This report tracks a search for the share of Ti replaced by Zr that brings the longitudinal speed of sound of HfTi3Si3Ge (Pm) to 6.15 km/s within 0.02 km/s, using PET-OMAD-S in UPET. Runs are possible only at 0, 33.3, 66.7 and 100 %.

Run 1 at 100 % gives 5.82 km/s. Since the first run, at an extreme setting, came out too low, settings on only one side are left. Next: 66.7 %, giving 5.97 km/s. A straight line through the last two results meets the target at about 27 %, so we run at the nearest available setting, 33.3 %, and get 6.14 km/s. The target, 6.15 km/s, is met within tolerance. Search complete.